There are 11 crystals of space group Cm to choose from, and the target is an effective hole mass of 0.152 mₑ, within 0.020 mₑ. Each candidate gets its own WC calculation in GPAW. Structural relaxation was done beforehand, with PBEsol. As a starting point, here is the minimum direct gap of each candidate from earlier calculations.

| candidate | minimum direct gap (eV) |
|---|---|
| SiGeSnN4 | 1.09 |
| Al2Ga3AsP4 | 1.76 |
| Zn2SO | 1.18 |
| AlGaB2N4 | 3.96 |
| Al2InSb2As | 0.53 |
| Zn4Te2SeS | 0.82 |
| Al2GaIn2P5 | 1.61 |
| Mg2ZnHg2Te5 | 0.64 |
| AlGaInP3 | 1.61 |
| AlGaO3 | 3.28 |
| Al2GaSb2As | 0.86 |

Guided by earlier results for crystals of space group Cm, the search relies on the finding that those with a larger minimum direct gap mostly show a larger effective hole mass. The search starts with Al2Ga3AsP4, which gives 0.261 mₑ. Since the value is above the target, Al2GaIn2P5 follows, its minimum direct gap of 1.61 eV being smaller. It returns 0.252 mₑ. Above the target, then. Next in line is Zn2SO, chosen for its smaller minimum direct gap of 1.18 eV, and it gives 0.429 mₑ. With Zn2SO, the value drifts away from the target despite the rule of thumb. So minimum direct gap is only part of the picture, and the search carries on. Since the value is above the target, Al2GaSb2As follows, its minimum direct gap of 0.86 eV being smaller. It returns 0.141 mₑ. That matches the target of 0.152 mₑ, so this crystal is the one sought.